## Picking out one of the crystals of space group P3m1 that contain sulfur by its density

The goal is a density of 4.437 g/cm³, with a tolerance of 0.100 g/cm³, among 12 crystals of space group P3m1 that contain sulfur. We work through them one by one with r2SCAN calculations in VASP. Here's the mean atomic mass of each candidate, known before we start.

| candidate | mean atomic mass (u) |
|---|---|
| Zn3SeS2 | 57 |
| Mg3ZnSe2S2 | 45 |
| Mg5HgTe3S3 | 67 |
| Mg2HgTe2S | 89 |
| InAgS2 | 72 |
| Hg3SeS2 | 124 |
| Cd5Hg3SeS7 | 92 |
| Cd3SeS2 | 80 |
| Mg2HgSeS2 | 65 |
| ZnCu3S4 | 48 |
| MgCd2HgS4 | 72 |
| Mg3TeSeS | 52 |

So for crystals of space group P3m1 that contain sulfur, the earlier results suggest a rule: when the mean atomic mass is higher, the density is mostly higher too. We use that to pick candidates.

For the first run we take Cd5Hg3SeS7 and get 5.825 g/cm³. We're over the target, so the next candidate should have a lower mean atomic mass. Mg2HgSeS2 has 65 u, and it comes out at 4.371 g/cm³. This result falls within the tolerance, which makes this crystal the one being looked for.